Protocol: setting the Young's modulus of SiO2 (rutile) through the pressure

At which pressure does the Young's modulus of SiO2 (rutile) reach 524.2 GPa, within 2.0 GPa? This is answered by calculations with PBEsol in Quantum ESPRESSO 7.5. The possible settings for a run are limited to 0, 2, 4 and 8 GPa, so the answer has to be found among these values.

A first calculation at 0 GPa returns 508.0 GPa. The starting setting was the most extreme one available, and the value it produced was too low. It follows that the answer must lie among the settings on one side only. The next step therefore takes 4 GPa, with the result 525.5 GPa. With this the target of 524.2 GPa is met within the tolerance, and the search is complete.